For Li2S (antifluorite), I searched for the biaxial strain in the (110) plane that brings the density to 1.638 g/cm³ ± 0.004 g/cm³. All runs used r2SCAN in GPAW. The available settings are limited to 0, +1.2, +2.4 and +3.6 %, and I have no runs at any other value.

The first run, at +1.2 %, gave 1.605 g/cm³. The value so far is too low. Since stretching a crystal usually lowers its density, I moved to 0 %, which gave 1.636 g/cm³. The result lies within the tolerance of the target, so no further runs are needed.